# Search among crystals of space group Immm for a specified formation energy

The aim is to find which of 13 crystals of space group Immm has a formation energy of -2.3010 eV/atom, to within 0.0700 eV/atom. The formation energy is calculated for one candidate at a time with MACE-MPA-0+D3(BJ) in MACE. Earlier calculations give the following values of mean nearest-neighbour distance for the candidates.

| candidate | mean nearest-neighbour distance (Å) |
|---|---|
| Li2AgCl3 | 2.5316 |
| Si3GeO8 | 1.7844 |
| SiSn3O8 | 1.9079 |
| Sc3Al2N5 | 2.1153 |
| YSc2In2N5 | 2.2709 |
| Mg2SnTe3 | 2.9534 |
| Mg2SnS3 | 2.5912 |
| TaNbP2O8 | 1.8195 |
| Si2GeSnO8 | 1.8326 |
| SrCd2O3 | 2.2980 |
| YGa4N5 | 2.1029 |
| Mg2SnSe3 | 2.7303 |
| YAl4N5 | 2.0345 |

In earlier work on crystals of space group Immm, those with a larger mean nearest-neighbour distance were mostly found to have a higher formation energy. Candidates are picked with this in mind.

YGa4N5 is taken first, and its formation energy is -0.4430 eV/atom. With the value above the target, a candidate with a smaller mean nearest-neighbour distance is needed, and Si3GeO8 (1.7844 Å) gives -2.6381 eV/atom. A straight line through the two most recent results gives an estimated mean nearest-neighbour distance of 1.8333 Å for the target. Si2GeSnO8, whose mean nearest-neighbour distance of 1.8326 Å is the nearest available, gives -2.3126 eV/atom. The result is within tolerance of the target, which identifies this as the crystal sought.